Using PBE in the unnamed plane-wave code, we compute the volume per atom of 13 crystals of space group I4/mmm one by one until a candidate reaches 11.12 Å³ within 0.70 Å³. We list the known mean atomic mass of the candidates below.

```json
[
  {"candidate": "W2MoN3", "mean atomic mass (u)": 84},
  {"candidate": "Co2Au", "mean atomic mass (u)": 105},
  {"candidate": "LaCo2Si2", "mean atomic mass (u)": 63},
  {"candidate": "CaMnBiAs", "mean atomic mass (u)": 95},
  {"candidate": "CoSi2", "mean atomic mass (u)": 38},
  {"candidate": "MnFe6Co", "mean atomic mass (u)": 56},
  {"candidate": "GdNi2Ge2", "mean atomic mass (u)": 84},
  {"candidate": "Na4LiH5", "mean atomic mass (u)": 10},
  {"candidate": "Rb5Ca2As3", "mean atomic mass (u)": 73},
  {"candidate": "BaMnBiAs", "mean atomic mass (u)": 119},
  {"candidate": "Zr3HfO8", "mean atomic mass (u)": 48},
  {"candidate": "Se7S", "mean atomic mass (u)": 73},
  {"candidate": "TaBe12", "mean atomic mass (u)": 22}
]
```

The choice follows a trend from earlier results: among crystals of space group I4/mmm, a higher mean atomic mass mostly comes with a larger volume per atom.

The search begins with LaCo2Si2, which yields 16.14 Å³.

The result lies above the target, which points to Zr3HfO8 with its lower mean atomic mass of 48 u. It yields 11.13 Å³.

The crystal thus meets the target of 11.12 Å³, and no further candidate is needed.